**Searching among crystals of space group P2/m that contain oxygen for a target Young's modulus**

Among 10 crystals of space group P2/m that contain oxygen, we look for a Young's modulus of 87.17 GPa, allowing a tolerance of 7.00 GPa. The Young's modulus is computed with MACE-MPA-0 in MACE, one candidate at a time.

For each candidate, the formation energy from earlier calculations is given in the table below.

```
candidate   formation energy (eV/atom)
LiLaZrTiO6                     −3.1687
BaSrAs4O12                     −1.9231
ZrHf3O8                        −3.6530
TiNb3O8                        −2.7364
SiGe2SnO8                      −1.9749
KYSO                           −2.2571
IrRu3O8                        −1.1163
ScIn3Cu4O8                     −1.5721
InCu2BiO4                      −1.1214
Mg8ZnCdO10                     −2.5004
```

Earlier results for crystals of space group P2/m that contain oxygen show a tendency for the Young's modulus to be lower when the formation energy is higher. This is used to guide the selection.

Starting with InCu2BiO4, we obtain a Young's modulus of 74.94 GPa.

This is too low, so a crystal with a lower formation energy comes next: ScIn3Cu4O8, whose formation energy is −1.5721 eV/atom. It gives 88.63 GPa.

With this result, the crystal sought has been found, after two runs in total.